Calculations (PET-OMAD-S, UPET 0.3.1) are used to find at which pressure the elastic constant C11 of MgS (rock salt) equals 315.63 GPa, to within 8.00 GPa. Runs are possible only at the following settings: 0, 5, 10 and 15 GPa.

Run 1, at 10 GPa: 226.20 GPa.
Too low, but one run does not show which way to go. At 5 GPa, 205.46 GPa is obtained.
Wrong direction. A run on the other side, at 15 GPa, gives 310.56 GPa.
The result lies within the tolerance of the target, so the search was ended after three runs.